A search was undertaken among 13 crystals that contain tellurium for a density of 7.16 g/cm³, within 0.20 g/cm³. Candidates are treated individually, with rev-vdW-DF2 in VASP 6.6.1.

The table below gives the known mean atomic mass for every candidate.

| candidate | structure | mean atomic mass (u) |
|---|---|---|
| W4Te7S | Pm | 138.4 |
| Sn4Te3Se5 | P3m1 | 104.4 |
| TaMo2Te4Se2 | P3m1 | 115.7 |
| V2TeS3 | P3m1 | 54.3 |
| Mo2TeS3 | P-3m1 | 69.3 |
| Ga2In2TeSe3 | P3m1 | 91.7 |
| TiMo3Te8 | P-6m2 | 113.0 |
| Ge2Sb2Te5 | R3m | 114.1 |
| Sn4TeSe3 | P4mm | 104.9 |
| Re4Te7S | P3m1 | 139.2 |
| ZrW3Te4Se4 | P3m1 | 122.4 |
| Bi6Te3Se2S4 | Cm | 128.2 |
| AlInTe2 | P-6m2 | 99.3 |

Among crystals that contain tellurium, earlier results indicate that a higher mean atomic mass mostly goes with a higher density. The selection of candidates is guided accordingly.

The first candidate is Ge2Sb2Te5, whose density comes out as 6.16 g/cm³.

Since the value falls short of the target, the next candidate was chosen with a higher mean atomic mass. This is Bi6Te3Se2S4, at 128.2 u, and the result was 7.20 g/cm³.

This crystal meets the requirement, and the search is accordingly closed.